Among 8 crystals of space group P-6m2, we look for one with a maximum atomic spin moment of 0.9 μB, to within 0.1 μB. Calculations use PBEsol in CP2K, one candidate per run. The geometries were taken from an earlier relaxation with PBE.

For each candidate, the density of states near the Fermi level from earlier calculations is listed here.

```
candidate	DOS within 0.2 eV of the Fermi level (states/eV per atom)
TaCrN2	0.6
Sc3Mn3Sn2	0.8
Co3Cu	1.0
Al2CoCu	0.7
CoCuPt2	1.0
Al3Co2Cu3	0.7
CoCuRu2	0.9
FeCo3	1.0
```

We choose candidates with one rule in mind: in earlier results for crystals of space group P-6m2, those with a higher density of states near the Fermi level mostly had a larger maximum atomic spin moment.

The calculation for Co3Cu, our first candidate, gives a maximum atomic spin moment of 1.6 μB. That result is too high, so a crystal with a lower density of states near the Fermi level comes next: CoCuRu2, whose density of states near the Fermi level is 0.9 states/eV per atom. It gives 1.4 μB. The last value is too high. A lower density of states near the Fermi level points to Sc3Mn3Sn2, at 0.8 states/eV per atom, which gives 3.7 μB. Contrary to the rule of thumb, Sc3Mn3Sn2 takes us further from the target. The density of states near the Fermi level is clearly not the only factor, and we continue. Since the value is too high, we choose TaCrN2, whose density of states near the Fermi level is lower, at 0.6 states/eV per atom. Its result is 0.9 μB. This is the crystal we were looking for, so the search ends here.